At which pressure does the isotopically pure lattice thermal conductivity at 300 K of FeSi (P2_13) reach 17.88 W/(m K), within 0.10 W/(m K)? Calculations with PET-OMAD-S in UPET are used to answer this. Calculations are available at 0, 1.5, 3, 4.5 and 6 GPa and at no other settings.

The first run, at 3 GPa, gives 17.08 W/(m K). The value falls short of the target, but one run alone does not reveal which way the setting should change. A second run at 1.5 GPa gives 16.35 W/(m K).

A straight line through the last two runs reaches the target at about 4.6 GPa. The nearest available setting is 4.5 GPa, which gives 17.82 W/(m K). Here the result agrees with the target of 17.88 W/(m K) to within the tolerance, and the search closes after three runs.